### Finding the biaxial strain in the (001) plane at which PdPtSi2 (Pmn2_1) reaches a target mean nearest-neighbour distance

To answer at which biaxial strain in the (001) plane the mean nearest-neighbour distance of PdPtSi2 (Pmn2_1) reaches 2.4381 Å within 0.0005 Å, runs with PET-OMat-S in UPET 0.3.1 are carried out. Only the settings -1.6, -0.8, 0, +0.8 and +1.6 % were available for the runs.

With 0 % as the first setting, the result is 2.4396 Å. It is known that stretching a crystal usually moves its atoms apart. With the present value too high, the next run therefore uses -1.6 %, which yields 2.4358 Å. The last two runs, joined by a straight line, place the target at about -0.63 %. At -0.8 %, the nearest setting to that, the result is 2.4381 Å. The tolerance is satisfied at this point, which concludes the search.

Gathered here, in order of execution, are all the runs discussed in the preceding paragraphs.

<table>
<tr><th>strain (%)</th><th>mean nearest-neighbour distance (Å)</th></tr>
<tr><td>0</td><td>2.4396</td></tr>
<tr><td>-1.6</td><td>2.4358</td></tr>
<tr><td>-0.8</td><td>2.4381</td></tr>
</table>